Searching crystals of space group Pmc2_1 for a target mean nearest-neighbour distance

This search covered 14 crystals of space group Pmc2_1 and sought a mean nearest-neighbour distance of 2.71 Å, within 0.02 Å. Each candidate was calculated individually with PBEsol using GPAW. The table below gives the known mean atomic mass of each candidate.

```
candidate,mean atomic mass (u)
TaIr2MoSi2,119.6
TaAl2Pt,107.5
ZrPdSi2,63.5
ZrTaSi2,82.1
ZrTiSi2,48.8
TiPtGe2,97.1
CoPtSi2,77.5
NiIrGe2,99.0
TiNi2MoSi2,52.9
KHS,24.1
ZrIrSi2,84.9
FeMoB2,43.4
CoCuSi2,44.7
ScVSiGe,49.2
```

Among crystals of space group Pmc2_1, a higher mean atomic mass had mostly gone with a larger mean nearest-neighbour distance in earlier results, and this was used to select the next candidate. We began with ZrIrSi2, which gave 2.52 Å. The value lay below the target, and the search moved to a higher mean atomic mass. The candidate TaAl2Pt, with a mean atomic mass of 107.5 u, gave 2.72 Å. This crystal was therefore identified as the one sought, and the search ended after two runs.